The question is at which biaxial strain in the (11-20) plane the volume per atom of La2SO2 (P-3m1) reaches 20.47 Å³, within 0.04 Å³. Calculations with PET-OMat-S in UPET answer it. We can run calculations at the following settings only: -1.2, 0, +1.2 and +2.4 %.

The search starts at −1.2 %. The result is 19.63 Å³. The current value is too low. From physics, stretching a crystal usually gives it more volume. The search therefore moves to +1.2 %. This run gives 20.17 Å³. A linear estimate from the last two runs puts the target near +2.5 %. The closest setting that can be used is +2.4 %. The run there gives 20.46 Å³. The result falls inside the tolerance. The search is complete.